# Adjusting biaxial strain in the (0001) plane to reach a target volume per atom for CoSn (P6/mmm)

The question is which biaxial strain in the (0001) plane brings the volume per atom of CoSn (P6/mmm) to 17.740 Å³, within 0.050 Å³. It is answered by MACE-MPA-0 calculations carried out with MACE 0.3.16. Runs are available at 0, +1.2, +2.4 and +3.6 % and at no intermediate or further settings.

At 0 %, the first calculation gives 16.861 Å³. The result so far is too low. Since stretching a crystal usually gives it more volume, the next run used +1.2 %, which gave 17.161 Å³.

The straight line through the two most recent results crosses the target at about +3.5 %. At +3.6 %, the nearest setting available, the result is 17.772 Å³. Since this is close enough to 17.740 Å³, the search is complete.